### A target elastic constant C44 among crystals of space group I-4m2 that contain nitrogen

Which of 12 crystals of space group I-4m2 that contain nitrogen has an elastic constant C44 of 100.6 GPa, within 3.0 GPa? We calculate the elastic constant C44 for one candidate at a time with SevenNet-l3i5 in SevenNet 0.13.0. The formation energy of every candidate is known from earlier calculations. The table lists them.

| candidate | formation energy (eV/atom) |
|---|---|
| ScCu2IN2 | −0.25 |
| Zr2HfTiN4 | −1.71 |
| Zr2HfNbN4 | −1.55 |
| ZrHf2NbN4 | −1.58 |
| YSc2Ga2N5 | −1.10 |
| ZrHf2TaN4 | −1.57 |
| ZrHf2TiN4 | −1.75 |
| Hf2TiNbN4 | −1.58 |
| AlGa4As4N | −0.24 |
| Al3P2N | −0.69 |
| Hf2NbMoN4 | −1.21 |
| YSc2InN4 | −1.29 |

In crystals of space group I-4m2 that contain nitrogen, a higher formation energy tends to come with a lower elastic constant C44. Earlier results show this, and it steers the next pick. First comes Zr2HfNbN4, with a result of 79.0 GPa. Since the value is too low, the next candidate has a lower formation energy. That is ZrHf2TiN4, with −1.75 eV/atom. Its result is 99.6 GPa. This crystal fits. No further candidate is needed.